Among crystals of space group R3m that contain sulfur: finding a crystal with a given volume per atom

The task was to find a crystal with a volume per atom of 20.67 Å³, within 0.40 Å³, among 14 crystals of space group R3m that contain sulfur. Calculations used PET-MAD-S 1.6+D3(BJ) in UPET, one crystal after another. For each candidate, the mean atomic mass was known in advance. The table gives it.

```
candidate,mean atomic mass (u)
Cd2TeS,96.12
GaInS2,62.17
InBi3Se3S3,107.49
MoTeS,85.20
Hg7Se3S4,126.38
MgCdSeS,61.94
Bi3SbS6,94.11
Cd7Se3S4,82.29
KGaTeS,67.12
BiSbTeS2,104.49
InS,73.44
BeGeS3,35.56
ZnAlPS,38.85
Zn7Se3S4,58.77
```

Among crystals of space group R3m that contain sulfur, a higher mean atomic mass had mostly gone with a larger volume per atom in earlier results. We used this to choose.

Cd2TeS was calculated first. The volume per atom was 29.43 Å³.

This was too high. We picked ZnAlPS, with a lower mean atomic mass of 38.85 u. The result was 19.73 Å³.

The value fell short, so we moved to a higher mean atomic mass. Zn7Se3S4, at 58.77 u, gave 20.58 Å³.

This was the one. It met the target of 20.67 Å³, and the search ended after three runs.